Calculations with PBEsol in SIESTA 5.4.2 are used to find which of 9 crystals of two elements has a volume per atom of 13.0 Å³, within 0.8 Å³. They are made for one candidate at a time. The following table lists the known mean atomic mass of every candidate.

| candidate | structure | mean atomic mass (u) |
|---|---|---|
| AgRh | P4/mmm | 105.39 |
| NaIn2 | P6_3/mmc | 84.21 |
| Ti3Ru | Cmcm | 61.17 |
| NiGe | P2_13 | 65.66 |
| ScH2 | fluorite | 15.66 |
| ScAs | P6_3/mmc | 59.94 |
| LaI3 | Fm-3m | 129.90 |
| HgSe | wurtzite | 139.78 |
| FeCo7 | P4/mmm | 58.55 |

The choice is guided by what earlier results show for crystals of two elements: a higher mean atomic mass usually comes with a larger volume per atom.

1. The first candidate is LaI3, whose volume per atom comes out as 33.1 Å³.
2. This is too high, so the next candidate should have a lower mean atomic mass: FeCo7, with a mean atomic mass of 58.55 u. It gives 10.5 Å³.
3. The two latest results, taken on a straight line, point to a mean atomic mass of roughly 66.44 u. We choose NiGe, whose mean atomic mass of 65.66 u is the nearest remaining, and obtain 12.8 Å³.

The result meets the target of 13.0 Å³ within the tolerance, and this crystal is the one sought.